**A target density among crystals of two elements**

Using PBE+D3(BJ) in the unnamed code, we calculate the density of 14 crystals of two elements one by one until a value of 5.38 g/cm³, within 0.30 g/cm³, turns up.

Here are the candidates with their known mean atomic masses:

```
candidate           mean atomic mass (u)
MoTe2 (P2_1/m)                    117.05
NiO2 (P-3m1)                       30.23
PdRu3 (Cu3Au type)                102.41
HfO2 (P4_2/nmc)                    70.16
Bi8Te9 (R-3m)                     165.90
MoS2 (P6_3/mmc)                    53.36
GaSe (P6_3mc)                      74.35
GaTe (P6_3/mmc)                    98.66
BP (P-6m2)                         20.89
HfSe2 (P4_2/nmc)                  112.14
VS2 (Imma)                         38.35
LuCl3 (C2/m)                       70.33
SeS2 (C2)                          47.70
CdTe5 (Pmna)                      125.07
```

Earlier results for crystals of two elements show that those with a higher mean atomic mass mostly have a higher density. We use this to guide the choice.

First up is MoTe2, which gives 8.00 g/cm³. The value is above the target. A lower mean atomic mass is therefore sought, and GaSe (74.35 u) is calculated next, giving 5.04 g/cm³. Because the result is too low, GaTe is calculated next. Its mean atomic mass of 98.66 u is higher, and it yields 5.46 g/cm³. That matches the target within the tolerance. This crystal is the one we were looking for.